Which biaxial strain in the (100) plane brings the density of Cd3Te2Se (C222) to 6.240 g/cm³, within 0.010 g/cm³? PBE calculations in CP2K give the answer. Settings are limited to -4.5, -3, -1.5 and 0 %.

The first run, at 0 %, gives 6.078 g/cm³. Because stretching a crystal usually lowers its density, a value that is too low points to -3 % as the next setting. It gives 6.245 g/cm³. This meets the target of 6.240 g/cm³ within tolerance, and no further runs are needed.